This problem asks for the biaxial strain in the (001) plane that brings the band gap of ScInN2 (C2/m) to 1.34 eV, within 0.01 eV. Each run is a PBE calculation in GPAW. The settings for which runs can be made are limited to -0.8, 0, +0.8 and +1.6 %. Values between or beyond these cannot be calculated.

Starting at +1.6 %, the calculation gives 1.24 eV.
The first run, at the extreme setting, gave a value that was too low, which leaves only one direction open. The run at +0.8 % comes next and yields 1.34 eV.
The result agrees with the target of 1.34 eV within the tolerance, so the search is complete after two runs.